We look for a crystal with a longitudinal speed of sound of 3.438 km/s, allowing 0.100 km/s. There are 9 candidates, all crystals of space group P-6m2. The calculations use MACE-MPA-0 in MACE, one candidate at a time.

Earlier calculations provide the volume per atom. The table shows it for each candidate.

| candidate | volume per atom (Å³) |
|---|---|
| HfCo6Si3Ge3 | 12.649 |
| Y2Fe2Ni6CuPt | 14.560 |
| TaNbP2 | 15.479 |
| Cu6PtRh | 12.795 |
| InCuSn2 | 24.443 |
| Zn2TeSe | 21.702 |
| CaCdAsBr | 31.167 |
| InNi6Sn | 12.965 |
| VPt4Ge | 15.394 |

The rule for crystals of space group P-6m2 is simple. A larger volume per atom mostly comes with a lower longitudinal speed of sound. So volume per atom guides the search. HfCo6Si3Ge3 is calculated first. Its longitudinal speed of sound is 6.319 km/s. This is too high, so we need a larger volume per atom. InCuSn2 has 24.443 Å³. Its result is 3.007 km/s. The last two results give a straight line. The target lies at a volume per atom of about 22.908 Å³. Of the candidates left, Zn2TeSe is closest (21.702 Å³). It gives 3.374 km/s. This crystal matches the target. The search ends.